Target in-plane stress of Na3Sb (P6_3/mmc) via control of biaxial strain in the (0001) plane

Objective: find the biaxial strain in the (0001) plane at which the in-plane stress of Na3Sb (P6_3/mmc) reaches -0.414 GPa within 0.080 GPa. Each run is a WC calculation in SIESTA. Runs are available only at the following settings: -1.5, -0.75, +0.75 and +1.5 %.

Run 1, at -1.5 %: -0.907 GPa.

Because more stretching needs more tensile stress, and the value obtained so far is too low, the search moves to -0.75 %. This run gives -0.452 GPa.

The tolerance is met. No further runs are made.